# Target mean nearest-neighbour distance for Nb4CN3 (Imm2): search over the strain along [010] under uniaxial stress

It is to be determined at which strain along [010] under uniaxial stress a mean nearest-neighbour distance of 2.2267 Å ± 0.0010 Å is obtained for Nb4CN3 (Imm2). PBEsol calculations are run in VASP 6.6.1 for this. The runs are restricted to 0, +1.2, +2.4 and +3.6 %.

At 0 %, a value of 2.2193 Å is found in the first run. It is known that stretching a crystal usually moves its atoms apart. With the current value too low, the search was therefore moved to +1.2 %, which gave 2.2270 Å. This result is accepted, as it falls within the tolerance of the target. The search required two runs. Between the runs, interpolation gives about +1.15 % for exactly 2.2267 Å.